One of 11 crystals of three elements is wanted whose volume per atom is 32.0 Å³ within 0.8 Å³. The volume per atom comes from vdW-DF3-opt2 runs in Quantum ESPRESSO 7.5, one crystal per run. The mean atomic mass of each candidate, known beforehand, is listed below.

| candidate | mean atomic mass (u) |
|---|---|
| Cu3Au2Sn (C2) | 117.21 |
| ZrSi5N8 (I-4) | 24.55 |
| CoPtO2 (R-3m) | 71.50 |
| GeSb2Te4 (R3m) | 118.08 |
| Ti3TaGe2 (I4mm) | 78.30 |
| MgSc2Se4 (R-3m) | 61.44 |
| Zn3CdO4 (Pm-3m) | 46.57 |
| V3MoSi2 (Fmm2) | 50.82 |
| ZrHfO4 (Pc) | 55.62 |
| AlPbTe3 (P-31m) | 123.40 |
| LiIO3 (P6_3) | 36.37 |

Guide for the choice: in earlier results for crystals of three elements, the volume per atom was mostly larger where the mean atomic mass was higher.

MgSc2Se4 comes first and gives 27.3 Å³.

The result is below the target. We move to a higher mean atomic mass and take Ti3TaGe2 (78.30 u), which gives 16.0 Å³.

Ti3TaGe2 breaks the rule of thumb: its result lies further from the target, so more than the mean atomic mass plays a part. Since that is too low, AlPbTe3, with a higher mean atomic mass of 123.40 u, is next. Result: 31.7 Å³.

The crystal fits the target 32.0 Å³. The search is finished.